**Search for a target minimum direct gap among crystals that contain lead**

Among 8 crystals that contain lead, a crystal is sought whose minimum direct gap equals 2.8 eV, within 0.1 eV. Each candidate is calculated in turn with LDA in FLEUR. The geometries come from an earlier relaxation with PBE. For all candidates, the mean atomic mass is known already, as listed here.

```
candidate,mean atomic mass (u)
ScNbPb2O6 (Amm2),65
BaPbCl2F2 (R-3m),76
PbSe (rock salt),143
CdPb2Cl6 (I4/mmm),82
Pb3SeS2 (P3m1),127
BaPbI2F2 (R-3m),106
CsPbI3 (cubic perovskite),144
Pb2TeSe (R-3m),155
```

Earlier results for crystals that contain lead show that those with a higher mean atomic mass mostly have a smaller minimum direct gap, and this guides the choice.

The search starts with CdPb2Cl6, whose minimum direct gap is found to be 2.2 eV. A lower mean atomic mass is needed after this low result, and ScNbPb2O6, at 65 u, is calculated next, giving 2.8 eV. Since its value falls within the tolerance, this crystal is the one sought.